Among 10 crystals that contain aluminium, the workflow searches for one with a band gap of 1.5 eV within 0.1 eV. The band gap is obtained from PBE calculations in SIESTA, one candidate at a time.

The following table gives the formation energy of the candidates, as obtained in earlier calculations.

```
candidate          formation energy (eV/atom)
Sc4AlGaN6 (Pmmm)                      -1.6244
Al2In3As5 (Imm2)                      -0.3385
Al7Co (P-6m2)                         -0.0564
Al4AsP2N (Pm)                         -0.6019
Al9Ni2Pt (P4/mmm)                     -0.3027
Al3InSb2P2 (R3m)                      -0.2807
YAlN2 (Ima2)                          -1.3748
TaAl (P4/mmm)                         -0.2217
TaAlCo (Cmmm)                         -0.1927
Al2GaN3 (Cm)                          -1.2173
```

Previous results for crystals that contain aluminium point to a common trend, in which candidates with a higher formation energy mostly have a smaller band gap. This trend is used to pick the next candidate.

The first candidate is Al7Co, with a calculated band gap of 0.0 eV. The last result falls short of the target, so Al4AsP2N is calculated next, with a lower formation energy of -0.6019 eV/atom. It gives 0.0 eV. The result is below the target. The search therefore moves to a crystal with a lower formation energy, YAlN2 (-1.3748 eV/atom), which gives 1.5 eV. This crystal is the one that was looked for, so the search ends here.